# Biaxial strain in the (001) plane as a control on the mean nearest-neighbour distance of InB3N4 (P-43m)

We ask at which biaxial strain in the (001) plane the mean nearest-neighbour distance of InB3N4 (P-43m) reaches 1.7136 Å, within 0.0010 Å, and answer this with calculations using MACE-MPA-0 in MACE. Runs are available at -0.75, 0, +0.75 and +1.5 % and at no other settings.

A first run at 0 % returns 1.7164 Å.

The value so far is too high. Since stretching a crystal usually moves its atoms apart, the search moves to -0.75 %, which gives 1.7102 Å.

The neighbouring settings -0.75 % and 0 % give results on either side of 1.7136 Å, but neither falls within the tolerance. The closer of the two is 0 %, with 1.7164 Å. A straight line between the two results reaches the target at about -0.34 %.